Task: find the biaxial strain in the (11-20) plane at which CuAuSnBi (P3m1) has a density of 10.407 g/cm³ (tolerance 0.020 g/cm³). Calculations are run with PBE in CP2K. No settings other than -2, -1, 0, +1 and +2 % can be run.

A first run at 0 % gives 10.498 g/cm³. The value so far is too high. Since stretching a crystal usually lowers its density, the next setting was taken on the side this indicates: +1 %, which gave 10.419 g/cm³. This is within the tolerance, and the search ends.